Dependence of the band gap of InS (single layer) on biaxial strain in its plane

Calculations with PBEsol in VASP are used to determine the biaxial strain in its plane at which InS (single layer) has a band gap of 1.77 eV, within 0.03 eV. Because the runs were restricted to -1.5, -0.75, 0, +0.75 and +1.5 %, intermediate settings are not considered here.

At 0 %, the initial calculation yields 1.91 eV.

This is above the target, and a single run does not show in which direction to move, so a second run is made at -1.5 %. It gives 2.17 eV.

From a straight line through the latest two points, the target is expected at about +0.81 %. The next run therefore uses +0.75 %, the closest available setting, and yields 1.78 eV.

This lies within the tolerance, and the search ends.